# HfNb5N6 (C2/m): steering its density with the strain along [100] under uniaxial stress

At which strain along [100] under uniaxial stress does the density of HfNb5N6 (C2/m) reach 9.01 g/cm³, to within 0.01 g/cm³? Calculations with MACE-MPA-0 in MACE 0.3.16 answer the question. The available runs cover -3.6, -2.4, -1.2 and 0 % and nothing in between.

At 0 %, the first calculation yields 8.97 g/cm³.

So far the result is too low, and stretching a crystal usually lowers its density. That points the search toward -2.4 %, where the value becomes 9.02 g/cm³. The value meets the target of 9.01 g/cm³ within the tolerance. The search is complete after two runs.